Screening crystals of space group R3m for a given value of minimum direct gap

Which of 10 crystals of space group R3m has a minimum direct gap of 1.15 eV, within 0.09 eV? The minimum direct gap is calculated with PBE in the unnamed plane-wave code, one candidate at a time. For each candidate, the formation energy is already known from earlier calculations and is given below.

```
candidate   formation energy (eV/atom)
KNbO3                           -2.525
AlIn3As2P2                      -0.300
K4ZnBiAs                        -0.410
Mg2ZnGeO4                       -1.774
ZnAlInO4                        -2.005
HfSi7C8                         -0.182
BaCaTi2O6                       -3.079
Mg2ZnCdO4                       -1.876
Al2AsP                          -0.555
V2MnCoAs2                       -0.424
```

Since earlier results for crystals of space group R3m show that those with a higher formation energy mostly have a smaller minimum direct gap, the formation energy of each candidate offered a guide to where its minimum direct gap would lie.

For the first candidate, KNbO3, the calculated minimum direct gap is 3.39 eV. The result is too high. Turning to a higher formation energy, the next candidate is HfSi7C8 (-0.182 eV/atom), which gives 1.14 eV. This is the crystal sought, since its result meets the target of 1.15 eV.